The study seeks the pressure at which B6P (R-3m) has a mean nearest-neighbour distance of 1.769 Å, within 0.001 Å. We run MACE-MPA-0 in MACE 0.3.16 to find it. Runs are available at 0, 1.5, 3 and 4.5 GPa and at no other setting.

The search begins at 0 GPa, which gives 1.786 Å.

With the value too high, the study turns to the side that the physics favours, because pressure usually brings the atoms closer together. It runs 3 GPa and obtains 1.775 Å.

The last two runs define a straight line that hits the target at about 4.6 GPa. We calculate at the nearest available setting, 4.5 GPa, which gives 1.769 Å.

The result lies within the tolerance, which ends the search after three runs.

The table that follows summarizes the runs above, ordered as we make them.

| pressure (GPa) | mean nearest-neighbour distance (Å) |
|---|---|
| 0 | 1.786 |
| 3 | 1.775 |
| 4.5 | 1.769 |